Out of 9 crystals of two elements, the goal is one with a density of 5.71 g/cm³, within 0.30 g/cm³. Candidates are calculated one after another with MACE-MPA-0 in MACE. The mean atomic mass is already known for every candidate, as listed below.

| candidate | structure | mean atomic mass (u) |
|---|---|---|
| Al2Mo | P6/mmm | 50.0 |
| La2O3 | Pbcn | 65.2 |
| Co3Ir | Imm2 | 92.3 |
| Al4Ru3 | Cm | 58.7 |
| ScRh5 | P6/mmm | 93.3 |
| SnC | WC type | 65.4 |
| CoCu | P-3m1 | 61.2 |
| Fe3W | Cu3Au type | 87.8 |
| Ge7Sn | Amm2 | 78.4 |

A rule of thumb from earlier work on crystals of two elements: where the mean atomic mass is higher, the density is mostly higher. This guides the choice here.

Starting with Fe3W, the result is 12.55 g/cm³. The result is above the target, so I moved to a crystal with a lower mean atomic mass, namely Al2Mo (50.0 u). That gives 5.52 g/cm³. So this crystal is the one, found after two runs.